Of 11 crystals of space group P3m1, the one whose elastic constant C12 equals 44.80 GPa to within 4.00 GPa is to be identified. Calculations are done singly, with PET-OMat-S using UPET. For each candidate, the mean nearest-neighbour distance is available from earlier work and is summarised here.

| candidate | mean nearest-neighbour distance (Å) |
|---|---|
| CaGeP2 | 2.423 |
| MoSnPbC | 2.263 |
| Mg2Cu4Te3S3 | 2.362 |
| ZrHf2B2C | 2.362 |
| ScGa2N3 | 1.992 |
| Hf3W3CN5 | 2.192 |
| Al3Sb2P | 2.547 |
| Hf2NbMoN4 | 2.245 |
| MgCdS2 | 2.496 |
| Y3Sc2AlN6 | 2.305 |
| Hf3NbFe8 | 2.563 |

Previous results for crystals of space group P3m1 point to an opposing tendency, namely that a larger mean nearest-neighbour distance mostly accompanies a lower elastic constant C12. This informs the choice.

1. Starting with Y3Sc2AlN6, the result was 115.81 GPa.
2. Too high. Following the rule of thumb, Al3Sb2P was chosen next for its larger mean nearest-neighbour distance of 2.547 Å, and it gave 37.81 GPa.
3. The straight line through the two latest results met the target at a mean nearest-neighbour distance of about 2.525 Å, and MgCdS2, at 2.496 Å, was the nearest candidate left. It gave 45.16 GPa.

The result matches the target of 44.80 GPa, so this is the crystal that was looked for. The search took three runs.